Target electron affinity: a search over films with (11-20) faces

Calculations with SCAN in VASP are run on 10 films with (11-20) faces, one after the other, until one has an electron affinity of 4.478 eV within 0.100 eV. All structures had first been relaxed using LDA.

The band gap of each candidate is known from earlier calculations:

| candidate | crystal structure | film | band gap (eV) |
|---|---|---|---|
| SnPbTe2(11-20) | R-3m | 8.9 Å | 0.7 |
| Cs2ICl(11-20) | R-3m | 10.0 Å | 4.4 |
| Zn5TeSe4(11-20) | R3m | 6.0 Å | 2.1 |
| K2ICl(11-20) | R-3m | 11.4 Å | 4.4 |
| Mg4Se3S(11-20) | R3m | 10.3 Å | 3.5 |
| B2PN(11-20) | R3m | 8.6 Å | 0.5 |
| CdHgSeS(11-20) | P3m1 | 8.4 Å | 1.5 |
| CaBe2As2(11-20) | P-3m1 | 11.4 Å | 1.3 |
| ScInO3(11-20) | R3c | 10.7 Å | 2.9 |
| ScAlN2(11-20) | P-6m2 | 7.0 Å | 1.4 |

Earlier results for films with (11-20) faces show that those with a larger band gap mostly have a smaller electron affinity. This guides the choice.

CaBe2As2(11-20) is calculated first. The electron affinity is 2.742 eV. The result falls short of the target. We move to B2PN(11-20), with a smaller band gap of 0.5 eV, and get 4.492 eV. This crystal is the one that was looked for.